Which of these 12 tin-doped crystals has a maximum gap near the Fermi level of 2.859 eV, within 0.100 eV? I calculated the maximum gap near the Fermi level with r2SCAN in VASP, one candidate at a time.

For each candidate, the distance to the site's neighbours from earlier calculations is as follows.

```
candidate   crystal structure                      defect  mean distance to neighbours (Å)
BaLaAlS4               P2_1/m  Sn-doped, cell of 28 atoms                            2.485
AlGa5Sb6                 P3m1  Sn-doped, cell of 36 atoms                            2.619
LiIO3                    P6_3  Sn-doped, cell of 30 atoms                            2.031
Ba2ZrHfO6              P4/mmm  Sn-doped, cell of 40 atoms                            2.085
AlGa5As6                   Pm  Sn-doped, cell of 24 atoms                            2.631
AlGa2In2P5                 Cm  Sn-doped, cell of 30 atoms                            2.576
Al3GaBiSb3               Pmm2  Sn-doped, cell of 32 atoms                            2.866
Sc2AlInN4                Pmm2  Sn-doped, cell of 32 atoms                            2.243
GaBN2                    P3m1  Sn-doped, cell of 48 atoms                            2.064
ScAl3C3              P6_3/mmc  Sn-doped, cell of 42 atoms                            2.176
InF3                     R-3c  Sn-doped, cell of 32 atoms                            2.082
NbPO5                  P4/nmm  Sn-doped, cell of 28 atoms                            2.030
```

The choice follows a trend seen earlier among tin-doped crystals, where a larger distance to the site's neighbours mostly goes with a smaller maximum gap near the Fermi level.

I started with Sn-doped NbPO5, which gives 3.482 eV. Above the target, so I went to a larger distance to the site's neighbours. Sn-doped ScAl3C3 (2.176 Å) gives 0.391 eV. By a straight line through the two latest results, the target lies near a distance to the site's neighbours of 2.059 Å. So next is Sn-doped GaBN2, at 2.064 Å: 1.827 eV. Since the result is below the target, I picked Sn-doped LiIO3, with a smaller distance to the site's neighbours of 2.031 Å. Its result is 2.922 eV. This crystal is the match, and the search is finished after four runs.